Calculations with PET-OMAD-S, carried out in UPET, are used to find the biaxial strain in the (100) plane that brings the mean nearest-neighbour distance of Co2PdPtO4 (C2/m) to 1.895 Å, within 0.002 Å. Calculations are available only at the following settings: -3, -1.5, 0, +1.5 and +3 %.

The search begins at 0 %, with a result of 1.908 Å. At this point the value is too high. From physics, stretching a crystal usually moves its atoms apart, so -3 % comes next, with a result of 1.894 Å. Here the result is close enough to 1.895 Å to fall within the tolerance, which ends the search.